## A wanted volume per atom among crystals that contain tin

We calculate the volume per atom of 9 crystals that contain tin one after another, with PBE in VASP 6.6.1, until one lands within 0.80 Å³ of 31.89 Å³. The mean atomic mass of every candidate is already known:

```
candidate  structure  mean atomic mass (u)
CeNi4Sn         Cmmm                 82.27
Y3Co6Sn5        Immm                 86.70
VCoSn          P-62c                 76.19
Mn6SnP4        P-6m2                 52.02
La4Fe3Sn8       Pmm2                111.52
Ni3Cu3Sn2       Amm2                 75.52
ZrSi4SnC4       Imm2                 37.03
Ge3SnPb2       I-4m2                125.17
Cs2SnCl6       Fm-3m                 66.36
```

Among crystals that contain tin, earlier results show that a higher mean atomic mass mostly goes with a larger volume per atom. This guides the choice.

For Y3Co6Sn5, the first candidate, the calculation gives 18.47 Å³. The result stays under the target. The next candidate, Ge3SnPb2, has a higher mean atomic mass (125.17 u) and gives 32.29 Å³. The result matches the target of 31.89 Å³ within the tolerance. This is the crystal the search looks for.